Goal: the pressure where In3SbAsN (P3m1)'s lattice parameter c comes to 20.72 Å, within 0.01 Å. Calculations are done with r2SCAN in the unnamed plane-wave code. The choice of setting is limited to 0, 0.5, 1 and 1.5 GPa.

At 0 GPa, the first run gives 20.84 Å.

The value so far is too high. We know that pressure usually shortens the lattice parameters. So the next setting is 0.5 GPa. It gives 20.80 Å.

A linear estimate from the last two runs gives about 1.50 GPa. The closest setting we can use is 1.5 GPa. The result is 20.72 Å.

This is within the tolerance. The search ends.